For MgGeN2 (R3m), the goal is a minimum direct gap of 0.60 eV within 0.02 eV, and the biaxial strain in the (0001) plane that gives it is sought through LDA calculations in CP2K. Runs are possible at -2, -1, 0, +1 and +2 % only, so the answer has to be one of these settings.

The first run, at 0 %, gives 0.39 eV. Since the value is below the target and a single run gives no direction, a second run follows at +1 %, giving 0.29 eV. The last two runs, joined by a straight line, point to about −2.1 %. The run is made at −2 %, the nearest available setting, with a result of 0.59 eV. Here the target of 0.60 eV is met within the tolerance, after three runs in total.